### Searching crystals of space group C2/c that contain oxygen for a wanted band gap

In this part we want to find which of 14 crystals of space group C2/c that contain oxygen has a band gap of 0.9 eV, within 0.1 eV. The band gap is calculated for one candidate at a time with PBE in CP2K.

For each candidate, the formation energy is known from previous calculations:

| candidate | formation energy (eV/atom) |
|---|---|
| AlCuW2O8 | −2.114 |
| Zr3HfO8 | −3.452 |
| Ag3PO4 | −1.058 |
| InCuSi2O6 | −1.926 |
| GaCuSi2O6 | −2.038 |
| AlCuSi2O6 | −2.348 |
| LiTaGeO5 | −2.326 |
| AgBiO2 | −0.659 |
| LiVO3 | −2.358 |
| BiSbO4 | −1.158 |
| BaCuAgO2 | −1.236 |
| NaVO3 | −2.319 |
| NbAg3O4 | −1.162 |
| VAg3O4 | −1.122 |

To pick candidates, we used a trend from earlier results for crystals of space group C2/c that contain oxygen. There, a higher formation energy mostly comes with a smaller band gap.

For NbAg3O4, our first candidate, we get a band gap of 1.1 eV.

The value is above the target, so we picked Ag3PO4, which has a higher formation energy (−1.058 eV/atom). Its result is 0.4 eV.

This is lower than we want, so we went to BiSbO4, whose formation energy of −1.158 eV/atom is lower. We get 2.1 eV.

This is too high, so next we tried a crystal with a higher formation energy: VAg3O4, whose formation energy is −1.122 eV/atom. It gives 1.0 eV.

This matches 0.9 eV within the tolerance, so the search is over.